Search across 16 crystals that contain nitrogen. Target effective hole mass: 0.94 mₑ ± 0.05 mₑ. Each candidate is run with PBE+D3 in CP2K 2026.2.

Minimum direct gap of the candidates, from earlier calculations:

| candidate | structure | minimum direct gap (eV) |
|---|---|---|
| GaAl3N4 | Cm | 3.578 |
| AgNO3 | R-3c | 1.870 |
| AlB3N4 | R3m | 4.071 |
| InAlN2 | R3m | 0.531 |
| Ge2N2O | Imm2 | 3.045 |
| B2PN | P-4m2 | 0.532 |
| SrMg2N2 | P-3m1 | 1.644 |
| CuSeCN | R3m | 2.070 |
| MgGa2N2 | R-3m | 1.494 |
| Al2GaP2N | I-4m2 | 0.378 |
| Al6GaN7 | R3m | 3.275 |
| CaMg2N2 | P-3m1 | 1.919 |
| MgGeN2 | Pna2_1 | 2.635 |
| ZnGeN2 | Pna2_1 | 1.730 |
| MgAl2N2 | R-3m | 1.678 |
| CuCSN | R3m | 2.477 |

Earlier results on crystals that contain nitrogen show a trend: where minimum direct gap is larger, effective hole mass is mostly larger. Candidates are chosen with this in mind.

MgGeN2 is run first and gives 0.55 mₑ.

The result is below target, so GaAl3N4, with a larger minimum direct gap of 3.578 eV, is next. It gives 0.66 mₑ.

Result too low. Next candidate AlB3N4, minimum direct gap 4.071 eV, larger than before. Result 0.92 mₑ.

This crystal meets the target within tolerance. The search stops here.